The aim was to find the biaxial strain in the (0001) plane at which the mean nearest-neighbour distance of LaNi2Si3 (P6/mmm) reached 2.5176 Å within 0.0005 Å. This was determined from PBEsol calculations in VASP. The grid of settings comprised 0, +0.8, +1.6 and +2.4 % only.

Starting at +1.6 %, we obtained 2.5248 Å. Because stretching a crystal usually moves its atoms apart, and the result up to that point was too high, +0.8 % was chosen next. It gave 2.5212 Å. According to a linear estimate based on the last two runs, the target lay at about 0.00 %. The next run was therefore made at 0 %, giving 2.5177 Å. The value was within the tolerance, and the search was complete after three runs.